Setting the electron affinity of CaPb3I8 (single layer) by biaxial strain in its plane

I ran PBE+D3(BJ) in VASP to find the biaxial strain in its plane at which CaPb3I8 (single layer) reaches an electron affinity of 3.775 eV. The tolerance was 0.010 eV. The geometries come from an earlier relaxation with PBE. That is not the method behind the values here. Any run would have to use one of 0, +0.75, +1.5 and +3 %.

The first run, at 0 %, gives 3.746 eV.
Since the first run already used a setting at the end of the range, there was nowhere to go but back. Its value had been too low. I moved to +0.75 %. That run gives 3.799 eV.
I ran out of settings to try. The target of 3.775 eV is bracketed by 0 % and +0.75 %, which sit next to each other. Neither result is close enough. The best available is +0.75 %, at 3.799 eV. Drawing a straight line between the two results, the target would fall at about +0.41 %.